### Searching crystals that contain yttrium for a target volume per atom

Which of 13 crystals that contain yttrium had a volume per atom of 23.213 Å³, within 0.600 Å³? To find out, we calculated the volume per atom of one candidate at a time, using vdW-DF-cx in SIESTA 5.4.2.

The table below lists the mean atomic mass of each candidate, which was already known before the search.

```json
[
  {"candidate": "LaY3I4O4", "structure": "I4mm", "mean atomic mass (u)": 81.4},
  {"candidate": "YRu3Si2", "structure": "P6/mmm", "mean atomic mass (u)": 74.7},
  {"candidate": "YPbPS", "structure": "P4/mmm", "mean atomic mass (u)": 89.8},
  {"candidate": "LiYAgP2", "structure": "Pmmm", "mean atomic mass (u)": 53.1},
  {"candidate": "YPbPTe", "structure": "P4/mmm", "mean atomic mass (u)": 113.7},
  {"candidate": "Y2AsPO8", "structure": "I-4m2", "mean atomic mass (u)": 34.3},
  {"candidate": "YCl3", "structure": "C2/m", "mean atomic mass (u)": 48.8},
  {"candidate": "YSe", "structure": "rock salt", "mean atomic mass (u)": 83.9},
  {"candidate": "YAlO3", "structure": "I4/mcm", "mean atomic mass (u)": 32.8},
  {"candidate": "Y2AsPS8", "structure": "I-4m2", "mean atomic mass (u)": 45.0},
  {"candidate": "YNi2Ge2", "structure": "I4/mmm", "mean atomic mass (u)": 70.3},
  {"candidate": "Y3GaN4", "structure": "R-3m", "mean atomic mass (u)": 49.1},
  {"candidate": "LuYO3", "structure": "I4/mcm", "mean atomic mass (u)": 62.4}
]
```

From earlier results we knew that, for crystals that contain yttrium, the volume per atom mostly rose with the mean atomic mass. So when we needed a larger volume per atom, we looked at candidates with a higher mean atomic mass.

1. As the first candidate we took Y3GaN4. The result was 13.274 Å³.
2. Too low. We moved to a crystal with a higher mean atomic mass and chose YSe, at 83.9 u. Its result was 23.459 Å³.

This was the crystal we had been looking for, so the search stopped here.